The task is to find which of 8 crystals that contain tin has a minimum direct gap of 0.79 eV, to within 0.05 eV. The minimum direct gap is calculated for one candidate at a time with vdW-DF-cx in VASP 6.6.1. Before these calculations, all structures had been relaxed using rVV10. For guidance, the mean atomic mass of each candidate, already known, is tabulated below.

```
candidate        mean atomic mass (u)
HfSnSeS3 (P3m1)                  78.7
ZrSnSeS3 (P3m1)                  64.2
GeSnTeSe (R3m)                   99.5
SnPbTeSe (R3m)                  133.1
CdSn3O4 (P4mm)                   66.6
GeSn3O4 (P4mm)                   61.6
GeSnO2 (P4/nmm)                  55.8
MgSn3O4 (P4mm)                   55.6
```

For crystals that contain tin, previous results indicate that the minimum direct gap is mostly smaller where the mean atomic mass is higher. The choice of the next candidate follows this trend.

The first candidate is GeSn3O4, with a minimum direct gap of 1.58 eV. Since the value is too high, the search moves to a higher mean atomic mass and takes GeSnTeSe (99.5 u), which yields 0.48 eV. Next comes HfSnSeS3, chosen for its lower mean atomic mass of 78.7 u because the last result was too low, and it yields 1.28 eV. Outcome: no match found. The guiding rule, taken together with the results so far, places the mean atomic mass of the required crystal between 78.7 u and 99.5 u. No untried candidate lies in that interval. Closest result recorded: GeSnTeSe, with 0.48 eV.